Matching a given band gap among crystals of three elements

This section searches 11 crystals of three elements for one whose band gap is 1.669 eV, within 0.200 eV. Each candidate is calculated separately with rSCAN in VASP. The crystal structures were relaxed beforehand with HSE06, a different method from the one used for these values.

The table below lists each candidate together with its mean atomic mass, which is already known.

| candidate | structure | mean atomic mass (u) |
|---|---|---|
| SnSiO4 | P6_3 | 35 |
| CdSnO3 | R-3 | 56 |
| SrMg2As2 | P-3m1 | 57 |
| InAsF6 | R-3 | 38 |
| SnSiO4 | P321 | 35 |
| Ru4Si3Ge | R3 | 70 |
| BaMoO4 | I4_1/a | 50 |
| TiPbS3 | P4mm | 70 |
| InSbF6 | R-3 | 44 |
| BaBiO3 | R-3 | 79 |
| Zn2PbO4 | Cmmm | 57 |

For crystals of three elements, a higher mean atomic mass has in earlier results usually been accompanied by a smaller band gap. The next candidate was selected accordingly.

For the first candidate, InSbF6, the band gap comes out as 3.751 eV.

This result is too high, so a crystal with a higher mean atomic mass is taken next: SrMg2As2, with 57 u. It gives 1.691 eV.

Its value lies within the tolerance, and it is thus the crystal sought.